At which biaxial strain in the (010) plane does the volume per atom of CdSn5S6 (Pm) come to 25.096 Å³, within 0.050 Å³? I tried to answer this with rVV10 calculations in the unnamed plane-wave code. The settings available to me were limited to -1.5, -0.75, 0, +0.75 and +1.5 %.

I started at +0.75 % and got 25.380 Å³. So far the value was too high. It is well established that stretching a crystal usually gives it more volume, so the next setting to try was −0.75 %, and it gave 24.848 Å³. A straight line through the last two runs reaches the target at about −0.05 %. The nearest setting available is 0 %, and it gives 25.112 Å³. That result lies within the tolerance, so three runs were all it took.